The target is a band gap of 1.62 eV for Mg2Ge2N3Cl3 (R3), with a tolerance of 0.01 eV. The setting varied is biaxial strain in the (10-10) plane, and each point is calculated with PBEsol in GPAW. No settings other than 0, +1.2, +2.4 and +3.6 % can be run.

A first calculation at 0 % returns 1.84 eV. Since the first run, at the extreme setting, came out too high, the search can only move in one direction. +1.2 % comes next and gives 1.76 eV.

A linear estimate from the last two points gives about +3.3 %. The closest setting available, +3.6 %, gives 1.62 eV. This meets the target within the tolerance, which ends the search.